# Choosing the pressure for a target mean nearest-neighbour distance in LuNbO4 (P-4m2)

For LuNbO4 (P-4m2), we search for the pressure that gives a mean nearest-neighbour distance of 2.064 Å, with a tolerance of 0.001 Å. The calculations use PBE in the unnamed plane-wave code. The settings we are able to run are 0, 5, 10 and 20 GPa, and no others.

Starting at 5 GPa, we obtain 2.068 Å.

It helps to remember that pressure usually brings the atoms closer together. Our value is too high, so 20 GPa is the next setting on the right side, and it gives 2.056 Å.

From the last two runs, a linear estimate puts the target at roughly 10.0 GPa. We run at 10 GPa, as close as we can get, and obtain 2.064 Å.

That is close enough to 2.064 Å, and the search ends after three runs.